We are given 13 crystals of space group R-3c and wish to find one whose formation energy lies within 0.100 eV/atom of 0.405 eV/atom. The formation energy is computed for a single candidate at a time, with r2SCAN in GPAW 26.7.0. The following table lists the mean nearest-neighbour distance of the candidates, as found in earlier calculations.

| candidate | mean nearest-neighbour distance (Å) |
|---|---|
| NbCu5 | 2.5545 |
| Cu5Mo | 2.5588 |
| YAlO3 | 1.9616 |
| Cu5W | 2.5662 |
| ZnGeO3 | 1.7996 |
| AlBiO3 | 2.0085 |
| MgSiO3 | 1.6894 |
| CdCO3 | 1.4894 |
| TiBiO3 | 2.0976 |
| ZnSe3C | 2.0120 |
| ZnCO3 | 1.4500 |
| CdCS3 | 1.9063 |
| MgGeO3 | 1.7946 |

Among crystals of space group R-3c, a larger mean nearest-neighbour distance has mostly gone with a higher formation energy in earlier results, and this guides which candidate to try.

The search opens with YAlO3, which gives −3.602 eV/atom. Since the value is too low, we choose Cu5W, with a larger mean nearest-neighbour distance of 2.5662 Å, and obtain 0.368 eV/atom. With this result we have found the crystal sought, and the search ends.